Strain along [100] under uniaxial stress as a means of setting the transverse strain of Sc2TaNbO8 (P2)

At which strain along [100] under uniaxial stress does the transverse strain of Sc2TaNbO8 (P2) come to -0.879 %, to within 0.090 %? Calculations with MACE-MPA-0 in MACE 0.3.16 are used to answer this. Calculations are available only at the following settings: -2.4, -1.2, +1.2 and +2.4 %.

The first run, at +1.2 %, gives -0.467 %.

So far the result is too high. It is known that a crystal that is stretched in one direction usually shrinks across it. The search therefore moves to +2.4 %, which yields -0.928 %. The result is within the tolerance, so no further run is needed. In total, two runs were made.